### Determination of the biaxial strain in the (001) plane at which LaSb2 (Cmce) attains a specified mean nearest-neighbour distance

At what biaxial strain in the (001) plane does the mean nearest-neighbour distance of LaSb2 (Cmce) reach 3.09 Å, within 0.01 Å? Calculations with PBEsol in VASP are used to answer this. Results can be obtained at -2.4, -1.2, 0, +1.2 and +2.4 % and at no other setting.

The first calculation, at 0 %, yields 3.05 Å. Given that stretching a crystal usually moves its atoms apart, a value that is too low points towards +2.4 %. The run at that setting gives 3.10 Å. The result meets the target within the tolerance, and the search stops here, after two runs.